## Screening crystals that contain indium for a chosen value of the Young's modulus

Calculations with PET-MAD-S 1.6+D3(BJ) in UPET are used, one candidate at a time, to find which of 12 crystals that contain indium has a Young's modulus of 193 GPa to within 7 GPa.

Listed in the following table is the volume per atom of each candidate, as obtained in earlier calculations.

<table>
<tr><th>candidate</th><th>structure</th><th>volume per atom (Å³)</th></tr>
<tr><td>ScInN2</td><td>I4_1/amd</td><td>11.8</td></tr>
<tr><td>AlGa3In2As5P</td><td>P1</td><td>23.8</td></tr>
<tr><td>GaInTeSe</td><td>P3m1</td><td>29.8</td></tr>
<tr><td>Ga6In6Sb9AsP2</td><td>P1</td><td>29.2</td></tr>
<tr><td>ScInS2</td><td>R-3m</td><td>22.4</td></tr>
<tr><td>Al2GaIn3N6</td><td>Cm</td><td>12.9</td></tr>
<tr><td>In4TeSeS2</td><td>P3m1</td><td>29.0</td></tr>
<tr><td>In3CuP2Te2</td><td>P-4m2</td><td>27.4</td></tr>
<tr><td>Sr2InSbN4</td><td>C2/m</td><td>14.3</td></tr>
<tr><td>Ga3In3Sb2As2P2</td><td>Pmm2</td><td>26.2</td></tr>
<tr><td>Al2InSb3</td><td>I-4m2</td><td>30.7</td></tr>
<tr><td>In3TeSeS</td><td>Cm</td><td>30.6</td></tr>
</table>

Within crystals that contain indium, earlier results show that the Young's modulus is mostly lower where the volume per atom is larger. This tendency guides the selection.

For In4TeSeS2, the first candidate, the Young's modulus comes out as 38 GPa. With the value too low, Sr2InSbN4 follows, having a smaller volume per atom of 14.3 Å³. It gives 196 GPa. This crystal is therefore the one that was sought.